Locating a given minimum direct gap among crystals of space group R3m

The aim was to find which of 10 crystals of space group R3m had a minimum direct gap of 1.521 eV, within 0.060 eV. The minimum direct gap was calculated with PBE in Quantum ESPRESSO 7.5 for one candidate at a time.

Values of the formation energy for each candidate were available from earlier calculations and are listed in the following table.

| candidate | formation energy (eV/atom) |
|---|---|
| Sc4In3N7 | −0.95 |
| BaMgTeSe | −1.38 |
| CaMgTeSe | −1.40 |
| Mg2Zn3Se2S3 | −0.98 |
| SrMgTeSe | −1.41 |
| Tl3SbS3 | −0.34 |
| Zr2Fe2AsI | −0.32 |
| ZnBe3Te2S2 | −0.58 |
| Al4Sb2AsP | −0.30 |
| Zn5Cd2Te6S | −0.45 |

Earlier results for crystals of space group R3m showed that those with a higher formation energy mostly had a smaller minimum direct gap, and this guided the choice of candidates.

For Al4Sb2AsP, the first candidate, the calculated minimum direct gap was 0.396 eV. To raise the result, a candidate with a lower formation energy was selected, namely Mg2Zn3Se2S3 (−0.98 eV/atom). It gave 1.518 eV. This crystal satisfied the requirement of 1.521 eV, and the search closed after two runs.